We look for the pressure at which LiCuCl2 (R-3m) has a lattice parameter a of 3.49 Å, within 0.01 Å. All runs use PBE in the unnamed plane-wave code. At present, runs can be done only at 0, 3, 6, 9 and 12 GPa.

At 0 GPa, the first run gives 3.67 Å. So far the result is too high, and pressure usually shortens the lattice parameters. The search therefore moves to 3 GPa, giving 3.60 Å. A straight line through the last two results meets the target at about 7.7 GPa, so we run at the nearest available setting, 9 GPa, and get 3.49 Å. This is close enough to the target, and the search ends after three runs.

All runs described above, in the order made:

| pressure (GPa) | a (Å) |
|---|---|
| 0 | 3.67 |
| 3 | 3.60 |
| 9 | 3.49 |